Here the goal is an in-plane stress of −3.8 GPa for ScGaCu2O4 (P-3m1), to within 0.7 GPa, by adjusting the biaxial strain in the (0001) plane. I did the calculations with PBE in the unnamed plane-wave code. The only settings I can do runs at are -3, -1.5, +1.5 and +3 %.

First I tried +1.5 %. That gives 3.2 GPa.
The result so far is too high, and more stretching needs more tensile stress. That points to −3 %, and the run there gave −7.8 GPa.
Linearly, the last two runs point to about −1.4 %. I used −1.5 %, the nearest available setting, which comes out at −3.7 GPa.
That is within the tolerance, so I stopped there.